Tuning the mean nearest-neighbour distance of ZrNiSi2 (Pmn2_1) by biaxial strain in the (100) plane

For ZrNiSi2 (Pmn2_1), we seek the biaxial strain in the (100) plane at which the mean nearest-neighbour distance equals 2.4870 Å within 0.0007 Å, using SevenNet-0 calculations in SevenNet. For reference, the available settings are -1.5, -0.75, 0, +0.75 and +1.5 %, and no others.

Starting at -1.5 %, the calculation gives 2.4818 Å. It is known that stretching a crystal usually moves its atoms apart. With the current value too low, the next setting to try is 0 %, which yields 2.4891 Å. A linear estimate from the last two runs puts the target near -0.43 %. The closest setting that can be used is -0.75 %, and it gives 2.4872 Å. This lies within the tolerance, so the search ends after three runs.